The maximum zone-centre phonon frequency without LO shift of BN (zinc blende) is to be brought to 1045.29 cm⁻¹, within 3.00 cm⁻¹, by adjusting the biaxial strain in the (001) plane. Each run is a GFN1-xTB calculation in tblite. Results can be obtained at -2, -1, 0, +1 and +2 % and at no other setting.

The first calculation, at 0 %, yields 1006.56 cm⁻¹.

The value falls short of the target. As one run does not reveal the direction, -1 % is tried next, giving 1026.50 cm⁻¹.

From the last two runs, a linear estimate puts the target at about -1.9 %. At -2 %, the nearest setting to this, the result is 1045.69 cm⁻¹.

The result meets the target within the tolerance, and the search stops here, after three runs.